# Search over strain along [110] under uniaxial stress for a set volume per atom of SnPb3Se4 (P4/mmm)

Aim: find the strain along [110] under uniaxial stress at which SnPb3Se4 (P4/mmm) has a volume per atom of 29.94 Å³ (tolerance 0.03 Å³). Method: PBE, run in CP2K. We are restricted to 0, +0.8, +1.6 and +2.4 %. Any other setting cannot be run.

At 0 % the result is 29.75 Å³. +1.6 % next, because the value is too low and stretching a crystal usually gives it more volume. Result: 30.17 Å³. A straight line through the last two runs reaches the target at about +0.72 %. Nearest available setting is +0.8 %, which gives 29.96 Å³. That meets the target of 29.94 Å³ within tolerance. No further runs needed.